Looking through crystals of space group Pm that contain phosphorus for the target shear modulus

We go through 10 crystals of space group Pm that contain phosphorus one at a time, computing the shear modulus with PET-OMat-S in UPET 0.3.1, until one lands within 1.00 GPa of 34.65 GPa. Below, the table gives each candidate with its formation energy from earlier calculations.

```
candidate,formation energy (eV/atom)
AlSb5P6,0.04
Al4AsP2N,-0.56
AlGaIn4P6,-0.31
FeMoPbP,0.06
Al5Ga2InAs6P2,-0.43
Al2Ga2Sb2AsP,-0.24
CuAg3P4Se4,-0.07
TaNb3P3N,-0.86
Al5GaSb4AsP,-0.24
Al5GaSb5P,-0.19
```

For crystals of space group Pm that contain phosphorus, earlier results link a higher formation energy to a lower shear modulus in most cases. That guides which candidate comes next.

We begin the search at Al4AsP2N, which yields 46.30 GPa. The result lies above the target. Next is Al5Ga2InAs6P2, whose formation energy is higher (−0.43 eV/atom), and it yields 39.04 GPa. Linear estimate: a formation energy of about −0.35 eV/atom. Nearest remaining candidate: AlGaIn4P6 (−0.31 eV/atom). Result: 35.17 GPa. This crystal is the one the search looks for, so it stops here.